## Picking one of the crystals that contain lead by its effective electron mass

Among 9 crystals that contain lead, we looked for one with an effective electron mass of 0.519 mₑ, within 0.020 mₑ. The effective electron mass was calculated with PW91 in VASP, candidate by candidate. Earlier calculations gave the minimum direct gap of each candidate. The table lists them.

| candidate | structure | minimum direct gap (eV) |
|---|---|---|
| PbSe | rock salt | 0.4 |
| SnPbB2O6 | R-3 | 3.7 |
| SrTiSnPbO6 | Pmmm | 2.5 |
| TaTlPb2O6 | Fm-3m | 2.1 |
| TiSnPb2O6 | Amm2 | 1.7 |
| TaPb2BiO6 | Fm-3m | 1.0 |
| SrSn2PbO6 | Fm-3m | 1.1 |
| Y2TiPbO6 | R32 | 1.7 |
| PbTe | rock salt | 0.8 |

We relied on a trend seen in crystals that contain lead. Where the minimum direct gap was larger, the effective electron mass was mostly larger too. The next candidate was picked on that basis.

A first calculation on SrTiSnPbO6 gave an effective electron mass of 0.394 mₑ. The value fell short, so we moved to a larger minimum direct gap. SnPbB2O6, at 3.7 eV, gave 0.513 mₑ. The crystal matched the target. We stopped here.